Search among crystals that contain fluorine for a given density

A crystal with a density of 3.48 g/cm³ (tolerance 0.20 g/cm³) is sought among 14 crystals that contain fluorine. Each candidate is calculated in turn, using PBE in CP2K.

The mean atomic mass, already known, is listed for each candidate:

\begin{tabular}{lrr}
\hline
candidate & structure & mean atomic mass (u) \\
\hline
BaSnO2F2 & R3m & 54.3 \\
Cs4PdPtF12 & R-3m & 59.0 \\
PtPbF6 & R-3m & 64.5 \\
SrCa2F6 & P-3m1 & 31.3 \\
CsTlPb2F6 & R3 & 86.6 \\
LaSc2F9 & Cmmm & 33.3 \\
Li2Nb2N3F3 & C2 & 29.9 \\
MnClF & half-Heusler & 36.5 \\
Cs2CdF4 & I4/mmm & 64.9 \\
NaAsF4 & Cmmm & 29.0 \\
Pb2ClOF & Cmme & 97.0 \\
KZnF3 & cubic perovskite & 32.3 \\
CsInPb2F6 & R3 & 77.6 \\
BaHfO2F2 & R3m & 64.3 \\
\hline
\end{tabular}

Among crystals that contain fluorine, earlier results indicate that a higher mean atomic mass mostly goes with a higher density. The choice of candidates was guided by this.

1. The first candidate is Pb2ClOF. Its density comes out as 7.24 g/cm³.
2. Too high. Next is MnClF, whose mean atomic mass is lower (36.5 u). Result: 3.64 g/cm³.

This matches the target within the tolerance, and the search ends with this crystal.